The strain along [0001] under uniaxial stress at which TiNbN2 (P-6m2) reaches the wanted Fermi velocity

The Fermi velocity of TiNbN2 (P-6m2) should come to 3.615 ×10⁵ m/s, within 0.005 ×10⁵ m/s. I searched for the strain along [0001] under uniaxial stress that does this, using r2SCAN in VASP. The structures were relaxed with PBEsol before these calculations. Keep in mind that the settings are limited to 0, +1, +2 and +3 %.

I began with a run at 0 %. It came out at 3.711 ×10⁵ m/s.

The value from the first run was too high, and that run already used an extreme setting. So the search can only go one way. +2 % comes next and gives 3.657 ×10⁵ m/s.

A straight line through the two latest results hits the target near +3.6 %. The nearest setting is +3 %, and there the result was 3.615 ×10⁵ m/s.

This lies within the tolerance of the target. The search took three runs.